This search covers 12 crystals of the CdI2 type and looks for a mean nearest-neighbour distance of 2.303 Å within 0.030 Å, using PET-OMat-S+D3(BJ) as implemented in UPET for one candidate after another. We have the mean atomic mass for all candidates in hand. Here it is.

```
candidate  mean atomic mass (u)
SnS2                       60.9
ZrSe2                      83.1
PbI2                      153.7
BaCl2                      69.4
SnSe2                      92.2
VBr2                       70.2
HfSe2                     112.1
ZrS2                       51.8
MgCl2                      31.7
SiS2                       30.7
SnO2                       50.2
HfS2                       80.9
```

Earlier results for crystals of the CdI2 type show that those with a higher mean atomic mass mostly have a larger mean nearest-neighbour distance. We use this to guide the choice among the candidates.

Our first calculation is for BaCl2: 3.086 Å. Above target, so we go to SiS2, whose mean atomic mass is lower at 30.7 u. Result: 2.300 Å. This is within the tolerance, so the search ends with this crystal after two runs.